We looked for a crystal among 12 crystals that contain indium whose effective electron mass is 0.071 mₑ, with a tolerance of 0.010 mₑ. Each candidate was calculated in turn with MS2 in GPAW.

From earlier calculations we already know the minimum direct gap for every candidate. These values are shown here:

| candidate | minimum direct gap (eV) |
|---|---|
| AlInP2 (P3m1) | 2.06 |
| InAgO2 (R-3m) | 1.25 |
| InBN2 (P3m1) | 0.84 |
| Be2InN2Cl (P-6m2) | 1.12 |
| In4SeC2S (I-4) | 0.63 |
| AlInP2 (P-4m2) | 2.18 |
| TaInPt (half-Heusler) | 1.07 |
| ScInN2 (P-4m2) | 1.91 |
| In3BP4 (P-43m) | 1.14 |
| AlIn2AsP2 (P3m1) | 1.09 |
| ScInN2 (P4/mmm) | 1.11 |
| Na2LiInP2 (P-4m2) | 0.96 |

Our choice was guided by earlier results for crystals that contain indium, where those with a larger minimum direct gap mostly also have a larger effective electron mass.

1. For TaInPt, our first candidate, we get an effective electron mass of 0.331 mₑ.
2. The result is too high. In4SeC2S, with a minimum direct gap of 0.63 eV, is a candidate with a smaller minimum direct gap, and it gives 0.064 mₑ.

This matches 0.071 mₑ within the tolerance, so the search is over.